## A search for a target maximum zone-centre phonon frequency without LO shift of Mg3Sb2 (P-3m1) by adjusting the biaxial strain in the (10-10) plane

At which biaxial strain in the (10-10) plane does the maximum zone-centre phonon frequency without LO shift of Mg3Sb2 (P-3m1) come to 228.7 cm⁻¹, within 0.5 cm⁻¹? This is answered with calculations using SevenNet-0+D3(BJ) in SevenNet 0.13.0. At settings other than -3, -2, -1 and 0 %, no runs could be done.

A first run at 0 % results in 221.6 cm⁻¹.

With the first run at the limit of the range and its value too low, only the settings on the far side were left to try. −2 % came next and gave 228.4 cm⁻¹.

This meets the target within the tolerance, which ended the search.